Task: find the number of layers at which the band gap of BN (Fmm2) reaches 3.941 eV, within 0.009 eV. Each run calculates the band gap with non-SCC DFTB+LJ in DFTB+. Structure relaxation was done separately, with rev-vdW-DF2. Only the settings 1, 2, 3 and 5 layers are available for runs.

A first run at 5 layers yields 3.766 eV. Result of the first run, at the edge of the range: too low. The search therefore moves to the only side left and runs 2 layers, obtaining 3.840 eV. The last step went the right way but not far enough, so the next run is at 1 layer, further on. It gives 3.937 eV. This is within the tolerance, so the search ends.